We determine the pressure for which the band gap of BaZrN2 (P4/nmm) equals 1.567 eV within 0.009 eV, and we do so by running MGGAC calculations in VASP. We first relax all structures with r2SCAN and then carry out the calculations on them. Our runs are limited to the settings 0, 4, 8, 12 and 16 GPa.

We start at 0 GPa and obtain 1.664 eV. I start at one end of the range, and the result is too high. This leaves settings on one side only. With 8 GPa, the value becomes 1.569 eV. The search stops here, with two runs in total, because this value matches 1.567 eV closely enough.